For LaScAl2O6 (Imm2), the question is which pressure yields a volume per atom of 10.415 Å³, within 0.020 Å³. The answer is sought through MACE-MPA-0 calculations performed with MACE. The runs were restricted to 0, 1.5, 3 and 4.5 GPa, and no other settings can be evaluated.

The first run, at 1.5 GPa, gives 10.462 Å³.

At this stage the result is too high. It is known that pressure lowers the volume per atom. The search therefore moves to 4.5 GPa, where the value is 10.306 Å³.

From the last two runs, a linear estimate puts the target at approximately 2.4 GPa. The nearest setting that can be used is 3 GPa, which gives 10.383 Å³.

The results for the adjacent settings 1.5 GPa and 3 GPa enclose the target of 10.415 Å³, yet both lie outside the tolerance. The search thus ends without a match. The better of the two is 3 GPa, at 10.383 Å³. Linear interpolation between the results indicates a crossing at about 2.4 GPa.